## Finding a target electron affinity among films that contain selenium

Among 8 films that contain selenium, we looked for one with an electron affinity of 4.478 eV, within 0.030 eV. The electron affinity was calculated with BEEF-vdW in VASP 6.6.1, candidate by candidate. The crystal structures had been relaxed with HSE06 before these calculations.

The table shows the band gap of the candidates, as found in earlier calculations.

| candidate | crystal structure | film | band gap (eV) |
|---|---|---|---|
| Mg2Cd3Te3Se2(010) | Cm | 4.5 Å | 2.28 |
| SrAlGaSe4(101) | P4/nbm | 7.2 Å | 1.96 |
| Sr5TeSe4(001) | I4/m | 12.6 Å | 2.32 |
| InHgPSe(11-20) | R3m | 10.5 Å | 0.80 |
| Ba2HfSe4(100) | I4/mmm | 12.8 Å | 0.78 |
| Pb2TeSe(010) | C2/m | 11.1 Å | 0.29 |
| SnPb4TeSe4(010) | R3m | 8.7 Å | 0.94 |
| Zn4CdTe4Se(100) | Imm2 | 6.4 Å | 1.67 |

The choice followed earlier results for films that contain selenium. In these, the electron affinity was mostly smaller where the band gap was larger.

A first calculation on Mg2Cd3Te3Se2(010) gave an electron affinity of 3.671 eV. Too low. The next candidate needed a smaller band gap. Zn4CdTe4Se(100) had 1.67 eV and gave 3.897 eV. That was too low. So a crystal with a smaller band gap came next: SnPb4TeSe4(010), with 0.94 eV. It gave 3.791 eV. The value for SnPb4TeSe4(010) went the wrong way. Band gap did not explain everything. We kept searching. To bring the value up, we need a smaller band gap. Pb2TeSe(010) has 0.29 eV and gives 4.459 eV. The crystal matched the target. We stopped here.